## Progress report: searching crystals of space group Pm for a chosen maximum zone-centre phonon frequency without LO shift

Using PET-MAD-S 1.6 in UPET, we calculate the maximum zone-centre phonon frequency without LO shift of 11 crystals of space group Pm one at a time until we find one at 354.48 cm⁻¹, within 20.00 cm⁻¹.

Previous calculations supply the bulk modulus of each candidate. They are summarised in the following table.

| candidate | bulk modulus (GPa) |
|---|---|
| Cd8Te3Se3S2 | 45 |
| Al5Ga2InAs6N2 | 81 |
| YAlGa2N4 | 166 |
| Al6Sb3As2P | 60 |
| Zn3BeCd4Te8 | 43 |
| Cu3Ag2PdSn2 | 106 |
| Al2In2BiAs3 | 55 |
| Al2InSbN4 | 138 |
| Zr3HfSi4 | 132 |
| Zr5Hf3Si8 | 132 |
| Al2InSbAs4 | 50 |

Within crystals of space group Pm, earlier results link a higher bulk modulus to a higher maximum zone-centre phonon frequency without LO shift in most cases. This relation shapes the choice of candidates.

The first candidate is Al2InSbN4, and its maximum zone-centre phonon frequency without LO shift comes out as 750.92 cm⁻¹. Since the value is too high, we picked Cd8Te3Se3S2, which has a lower bulk modulus of 45 GPa. The result is 263.06 cm⁻¹. From a linear estimate through the last two points, the target corresponds to a bulk modulus near 62 GPa. The closest candidate left is Al6Sb3As2P, at 60 GPa, which yields 391.01 cm⁻¹. The last two results define a straight line that reaches the target at a bulk modulus of about 56 GPa. Among those left, Al2In2BiAs3 is closest (55 GPa), and its result is 349.18 cm⁻¹. The result lies close enough to 354.48 cm⁻¹, which makes this crystal the one we wanted. The search ended after four runs.